## Dependence of the band gap of ZnHgS2 (R3m) on pressure

At which pressure does ZnHgS2 (R3m) reach a band gap of 0.66 eV, within 0.01 eV? This is determined by calculations with PBE in SIESTA 5.4.2. Runs exist for 0, 2, 4 and 6 GPa only. Other settings are not covered.

At 4 GPa, the first calculation yields 0.60 eV. The value is below the target, and the direction of change is not yet known. A second run at 2 GPa gives 0.54 eV. A linear estimate based on the last two runs gives 6.0 GPa. The closest available setting is 6 GPa. It yields 0.66 eV. This is within the tolerance, and the search ends.

Each run is given below, in the sequence in which it was carried out.

```
pressure (GPa)  band gap (eV)
4                        0.60
2                        0.54
6                        0.66
```